Which of 11 crystals of three elements has a longitudinal speed of sound of 9.593 km/s, within 0.100 km/s? We calculate the longitudinal speed of sound one candidate at a time with PBEsol in the unnamed plane-wave code.

The table below gives the mean nearest-neighbour distance of each candidate, taken from earlier calculations.

```
candidate  structure  mean nearest-neighbour distance (Å)
LaSbO3           R3m                                2.048
CuGe2As3          Cc                                2.363
Ta2VN3           P-6                                2.044
NaSbTe2         R-3m                                3.100
LiTaO2      P6_3/mmc                                2.109
VBe3O4         Pm-3m                                1.938
Li2GeSe3          Cm                                2.345
CsLuS2          R-3m                                2.870
ScTaO4          Pnc2                                1.949
LuZrHf2         Pmm2                                3.133
InCu2N          R-3m                                2.239
```

For crystals of three elements, earlier results indicate that the longitudinal speed of sound is mostly lower where the mean nearest-neighbour distance is larger, and the search made use of this.

Starting with ScTaO4, the calculated longitudinal speed of sound is 6.353 km/s. Since the result lies below the target, we turn to a crystal with a smaller mean nearest-neighbour distance, namely VBe3O4 (1.938 Å), which yields 9.595 km/s. This is the crystal that was sought, and the search ends here.